# Finding the pressure that gives BN (zinc blende) a target Debye temperature

To find the pressure that brings the Debye temperature of BN (zinc blende) to 1920 K (within 3 K), I ran a series of PBEsol calculations in Quantum ESPRESSO 7.5. The only settings I can do runs at are 0, 5, 10 and 20 GPa.

First I tried 0 GPa. That gives 1901 K.
A run at one limit of the range gave a value that is too low. The search can only move inward from there. Next comes 10 GPa, with a result of 1937 K.
A straight line through the last two runs reaches the target at about 5.3 GPa. The nearest setting I can use is 5 GPa, which gives 1920 K.
Since this is within the tolerance, I ended the search here.